## Selecting from crystals of space group Pmn2_1 by effective electron mass

Among 11 crystals of space group Pmn2_1, we seek one with an effective electron mass of 0.132 mₑ ± 0.020 mₑ, computing candidates in turn with rev-vdW-DF2 using VASP.

Earlier calculations give the band gap of each candidate:

```json
[
  {"candidate": "GeSnPCl", "band gap (eV)": 0.9},
  {"candidate": "Pb2TeSe", "band gap (eV)": 0.5},
  {"candidate": "Mo2Te3Se", "band gap (eV)": 0.7},
  {"candidate": "ZnSnTe2", "band gap (eV)": 0.3},
  {"candidate": "SnPbTeS", "band gap (eV)": 0.3},
  {"candidate": "GePbPBr", "band gap (eV)": 0.5},
  {"candidate": "W2TeS3", "band gap (eV)": 0.4},
  {"candidate": "Ge2NCl", "band gap (eV)": 0.8},
  {"candidate": "SnO", "band gap (eV)": 1.4},
  {"candidate": "WMoO6", "band gap (eV)": 1.2},
  {"candidate": "Ge2NF", "band gap (eV)": 0.7}
]
```

The choice is guided by earlier results for crystals of space group Pmn2_1: those with a larger band gap mostly have a larger effective electron mass.

The calculation begins with GePbPBr and yields 0.326 mₑ.

The result exceeds the target. Next is ZnSnTe2, with a smaller band gap of 0.3 eV, which yields 0.141 mₑ.

This crystal is the one sought, and the search ends.